We sought the share of Br replaced by Cl at which the lattice parameter a of NaBr (rock salt) reached 5.7772 Å to within 0.0200 Å, using PBEsol calculations in VASP. The search was limited to the settings for which runs were possible, namely 0, 25, 50, 75 and 100 %.

A first run at 75 % gave 5.6832 Å. The value was below the target, and the direction was not yet known, so we tried 100 % next. This gave 5.5941 Å. A linear estimate from the last two runs put the target near 49 %, so we ran at 50 %, the closest setting available. It gave 5.7656 Å. It was within the tolerance, so the search stopped there.